The task is to find the biaxial strain in the (001) plane at which the band gap of SnSiO4 (Cmmm) reaches 1.56 eV, within 0.03 eV. Each run is a PBE+D3 calculation in CP2K. Only the settings 0, +1, +2 and +3 % are supported for runs.

The first run, at 0 %, gives 1.63 eV.
With the first run at an end of the range and its value too high, only one direction is left to explore. The workflow continues with +2 %: 1.34 eV.
Between 0 % and +2 % the result crosses the target, so +1 % is tried next and gives 1.48 eV.
Between 0 % and +1 % the result passes the target of 1.56 eV, but both values stay outside the tolerance and no further setting is available. The best result is 1.63 eV, at 0 %. A straight line through the two results reaches the target at about +0.5 %.